## Screening crystals of space group Amm2 for a given band gap

We search 11 crystals of space group Amm2 for a band gap of 0.47 eV, within 0.10 eV. Each candidate is calculated in turn with PBEsol in GPAW 26.7.0. These calculations start from structures relaxed beforehand with PBE.

The mean atomic mass of each candidate is already known. The table lists it.

| candidate | mean atomic mass (u) |
|---|---|
| KZr2BiO6 | 53 |
| WMoSi3Ge | 73 |
| HfGeO3 | 60 |
| Al13Co2Pb | 42 |
| MnCu7Bi4 | 111 |
| ZrGeO3 | 42 |
| Li2TaNbO6 | 38 |
| HfTaSi | 129 |
| Cs2LiSbBr6 | 87 |
| TiGeO3 | 34 |
| Si3Ge4Pb | 73 |

In earlier results for crystals of space group Amm2, the mean atomic mass and the band gap mostly move in opposite directions. A higher mean atomic mass thus points to a smaller band gap. This guides the choice. We start with ZrGeO3. The calculated band gap is 2.43 eV. The result is too high. We turn to a higher mean atomic mass and choose Cs2LiSbBr6 (87 u). It yields 0.53 eV. This meets the target of 0.47 eV, so the search ends here.